The volume per atom of HfTi2NbN4 (P2/m) is to be brought to 10.393 Å³, within 0.030 Å³, by adjusting the pressure. Each setting is calculated with PW91 using SIESTA. Calculations are available only at the following settings: 0, 4, 8, 12 and 16 GPa.

The first setting tried is 0 GPa, and the value there is 10.525 Å³. As the result to date is too high, and because pressure lowers the volume per atom, the search moves to 8 GPa. This gives 10.239 Å³. A straight line through the last two runs reaches the target at about 3.7 GPa. The nearest available setting is 4 GPa, which gives 10.379 Å³. The result agrees with the target of 10.393 Å³ within the tolerance, so the search stops here.